A screen of crystals of four elements for a chosen band gap

Which of 13 crystals of four elements has a band gap of 4.400 eV, within 0.100 eV? The band gap is calculated for one candidate at a time with PBE in SIESTA 5.4.2.

For each candidate, the formation energy from earlier calculations is given in the table below.

```
candidate            formation energy (eV/atom)
Cs2CdPbBr6 (P4/mmm)                       -1.52
TiIr6SiGe5 (P-6m2)                        -0.21
MgZnSn2O6 (R3)                            -1.76
Al2CoPtRu2 (P4mm)                         -0.39
NbPb2BiO6 (P4/mmm)                        -1.54
HfAlSiC (R3m)                             -0.28
Sc4Se2SO3 (C2)                            -2.52
Ta2NbV2C5 (Cm)                            -0.59
MgZn5Sn2Te8 (P3m1)                        -0.32
CuAgIrRu (P3m1)                            0.19
YSc2AlO6 (R3)                             -3.37
CaZr2PbO6 (P4mm)                          -2.91
RbLaSeO (Pmm2)                            -2.09
```

Among crystals of four elements, a higher formation energy has mostly gone together with a smaller band gap in earlier results, and the choice of candidates is guided by this. We start with CuAgIrRu, which gives 0.000 eV. The result lies below the target. Moving to a lower formation energy, we calculate CaZr2PbO6 (formation energy -2.91 eV/atom) and find 2.879 eV. This is too low, so a crystal with a lower formation energy comes next: YSc2AlO6, whose formation energy is -3.37 eV/atom. It gives 4.338 eV. The search thus ends with this crystal, which meets the target within the tolerance.